# Tuning the mean nearest-neighbour distance of CuSn (NiAs type) by share of Cu replaced by Ag

Calculations with PET-MAD-S 1.6 in UPET 0.3.1 are used to find at which share of Cu replaced by Ag the mean nearest-neighbour distance of CuSn (NiAs type) equals 2.84 Å, within 0.01 Å. Calculations are available only at 0, 33.3, 66.7, 83.3 and 100 %.

The first run, at 33.3 %, gives 2.62 Å. Too low so far. A second run at 83.3 % is needed to see which way to go, and it gives 2.73 Å. The last step helped but fell short, so 100 %, further on, comes next. It yields 2.84 Å. Since the value is now within the tolerance, no further runs are needed. The search took three runs in all.

All the runs described above are collected in the following table, in the order they were carried out.

| share replaced (%) | mean nearest-neighbour distance (Å) |
|---|---|
| 33.3 | 2.62 |
| 83.3 | 2.73 |
| 100 | 2.84 |